This entry finds the pressure at which the volume per atom of ZnNi3N (Pm-3m) reaches 9.96 Å³, within 0.02 Å³. Calculations with PBEsol in the unnamed plane-wave code supply each value. Only the settings -2, -1, 0, 0.3, 0.7, 1.5, 3, 5, 7.5 and 10 GPa are available for this search.

The initial setting is 0 GPa, and the result is 10.22 Å³. The value so far is too high. Since pressure lowers the volume per atom, the search moves to 3 GPa, which gives 10.08 Å³. A linear estimate from the last two runs puts the target near 5.57 GPa. The run at 5 GPa, the closest setting available, gives 10.00 Å³. Continuing the same way, the search tries 10 GPa, which yields 9.81 Å³. The target lies between the results at 5 GPa and 10 GPa, so the next run uses 7.5 GPa, which lies between them. It gives 9.90 Å³. Between the neighbouring settings 5 GPa and 7.5 GPa the result passes 9.96 Å³, yet neither setting reaches the tolerance. The search reports 5 GPa as the closest, with 10.00 Å³, and estimates from a straight line that the target lies at about 6.00 GPa.

The table that follows collects the runs described above in chronological order.

```json
[
  {"pressure (GPa)": 0, "volume per atom (Å³)": 10.22},
  {"pressure (GPa)": 3, "volume per atom (Å³)": 10.08},
  {"pressure (GPa)": 5, "volume per atom (Å³)": 10.00},
  {"pressure (GPa)": 10, "volume per atom (Å³)": 9.81},
  {"pressure (GPa)": 7.5, "volume per atom (Å³)": 9.90}
]
```